Which of the crystals of three elements has the desired maximum zone-centre phonon frequency without LO shift?

Here, 12 crystals of three elements are candidates for a maximum zone-centre phonon frequency without LO shift of 1100.5 cm⁻¹, with a tolerance of 20.0 cm⁻¹. Their maximum zone-centre phonon frequencies without LO shift are calculated singly with SevenNet-0, run in SevenNet 0.13.0, until one fits.

The table below gives the known mean atomic mass of every candidate.

| candidate | structure | mean atomic mass (u) |
|---|---|---|
| ZnSiSb2 | P3m1 | 84.2 |
| TiTaAl4 | Imma | 56.1 |
| TaCrN2 | P4/mmm | 65.2 |
| GaIn7N8 | Pmm2 | 61.6 |
| Ti3Ta4C7 | Cm | 68.0 |
| Hg3TeS2 | P3m1 | 132.2 |
| AlAuTe2 | R3m | 119.8 |
| Ga2SiO5 | Pnma | 30.9 |
| Hg2AsI | P3m1 | 150.8 |
| LiTaO2 | P6_3/mmc | 55.0 |
| Ge2SeS | R-3m | 64.1 |
| LiAlSe2 | R3m | 48.0 |

For crystals of three elements, earlier work suggests a general tendency: where the mean atomic mass is higher, the maximum zone-centre phonon frequency without LO shift is mostly lower. The search makes use of this.

The search starts with AlAuTe2, which gives 307.7 cm⁻¹.

With the value below the target, Ga2SiO5 is chosen for its lower mean atomic mass of 30.9 u. Its result is 1086.7 cm⁻¹.

This is the crystal the search was meant to find, and it took two runs to reach it.